### The volume per atom of InAs (wurtzite) as a function of the biaxial strain in the (11-20) plane

To determine the biaxial strain in the (11-20) plane at which InAs (wurtzite) attains a volume per atom of 28.516 Å³, within 0.040 Å³, a series of PBEsol calculations was carried out in VASP. Only the settings -1, -0.5, 0, +0.5 and +1 % can be examined, as the runs are restricted to these values.

A first run at +0.5 % produces 28.412 Å³. It is known that stretching a crystal usually gives it more volume. As the result so far was too low, the search continued with +1 %, yielding 28.591 Å³. The neighbouring settings +0.5 % and +1 % enclose the target of 28.516 Å³, yet both results miss it by more than the tolerance. The best available choice is therefore +1 %, which gives 28.591 Å³. A straight line between the two results meets the target near +0.79 %.